# Which share of Sc replaced by Lu brings YSc3O6 (R3) to the wanted mean nearest-neighbour distance?

The task is to find the share of Sc replaced by Lu that brings the mean nearest-neighbour distance of YSc3O6 (R3) to 2.188 Å, within 0.005 Å. Calculations with PBEsol in CP2K answer it. We restrict the search to 0, 33.3, 66.7 and 100 %, since the setup allows runs at these settings only.

The first run, at 66.7 %, gives 2.143 Å. Too low so far. To learn which way to go, we add a run at 33.3 %, which gives 2.113 Å. The last step goes the wrong way, so we turn to 100 %, on the other side. It gives 2.189 Å. The value is close enough to 2.188 Å, so no further runs follow. We interpolate between the runs and find that 2.188 Å exactly corresponds to about 99.3 %.